Using VASP with PBE, we calculate the density of 9 crystals of space group P4/mmm, one at a time, until one reaches 7.3 g/cm³ within 0.1 g/cm³. We list the known mean atomic mass for each candidate here.

| candidate | mean atomic mass (u) |
|---|---|
| CsTi2InO6 | 44 |
| Fe5Pt | 79 |
| TiTaAl6 | 49 |
| In2CuSn | 103 |
| TaAl5CuW | 70 |
| LaLuSn6 | 128 |
| KTi2AlO6 | 26 |
| Ta2VMoSi8 | 61 |
| BaTi3O6 | 38 |

For crystals of space group P4/mmm, earlier results suggest that the density is mostly higher where the mean atomic mass is higher, and the search follows this trend.

The first candidate is BaTi3O6, with a density of 5.1 g/cm³.

The value is too low, and TaAl5CuW, having a higher mean atomic mass of 70 u, is therefore examined. It gives 7.7 g/cm³.

The last two results point, on a straight line, to a mean atomic mass of about 65 u. The nearest remaining crystal is Ta2VMoSi8, with 61 u, giving 7.3 g/cm³.

This crystal fits the search, and no further candidates need to be checked.